For GaInAsP (Pm), the aim is a density of 5.176 g/cm³, within 0.009 g/cm³, and the biaxial strain in the (100) plane needed for it is sought through calculations with LDA in VASP 6.6.1. Runs could be performed at -1.2, 0, +1.2 and +2.4 % and at no other settings.

Starting at +2.4 %, the value obtained is 5.058 g/cm³.

Here the value was too low, and stretching a crystal usually lowers its density. The next setting chosen on that basis was 0 %, giving 5.171 g/cm³.

Since this is within the tolerance of the target value, the search was complete after two runs.